### Matching a chosen change in volume per atom among point defects in crystals that contain tungsten: a worked exercise

Exercise: search 15 point defects in crystals that contain tungsten for a change in volume per atom of −1.67 %. The tolerance is 0.20 %. We calculate one candidate at a time with PET-OMat-S+D3(BJ) in UPET. For each candidate, the distance to the site's neighbours is known from earlier work. We list them here.

```
candidate   crystal structure                                                                defect  mean distance to neighbours (Å)
WMoTe2S2                 P3m1                                                              8.33% Cl                           2.5260
W4Se3S5                  P3m1                                            Cl-doped, cell of 36 atoms                           2.5219
WMoO4                   P-6m2                                                                25% Cl                           2.5055
W3MoSe8                  Pmm2                                            Cl-doped, cell of 24 atoms                           2.4823
W2Mo2TeS7                P3m1                                            As-doped, cell of 36 atoms                           2.5687
W3MoSe3S5                  Cm                                                                 20% P                           2.4499
WMo3Te4Se4               P3m1                                            Bi-doped, cell of 36 atoms                           2.8416
WMoTeS3                  P3m1                                             N-doped, cell of 24 atoms                           2.0537
W3MoTe2Se6               Pmm2                                            As-doped, cell of 24 atoms                           2.5688
W4Se7S                   P3m1                                            Bi-doped, cell of 36 atoms                           2.8593
WTeSe                  P6_3mc  Mo-doped, −1.5% biaxial strain in the (0001) plane, cell of 24 atoms                           2.6206
WMoSe3S                    Cm                                            Sb-doped, cell of 24 atoms                           2.7470
W3MoSe2S6                  Pm                                             P-doped, cell of 24 atoms                           2.4469
W2SeS3                   Pmm2                                                              12.5% Sb                           2.5552
W2TeSeS2                 P3m1                                            Nb-doped, cell of 24 atoms                           2.6028
```

For point defects in crystals that contain tungsten, earlier results link the distance to the site's neighbours to the change in volume per atom. A larger distance to the site's neighbours mostly comes with a larger change in volume per atom. The search follows this trend.

The search begins with As-doped W2Mo2TeS7, which gives 0.13 %.

That value is too high. A smaller distance to the site's neighbours should help, so we try Cl-doped W3MoSe8 (2.4823 Å). The result is −0.33 %.

We are above the target. We therefore move to a smaller distance to the site's neighbours. The candidate P-doped W3MoSe2S6 has 2.4469 Å and gives −0.83 %.

The result exceeds the target. The next candidate should have a smaller distance to the site's neighbours. We take N-doped WMoTeS3, whose distance to the site's neighbours is 2.0537 Å, and obtain −1.55 %.

This lies within the tolerance. The search therefore stops at this crystal.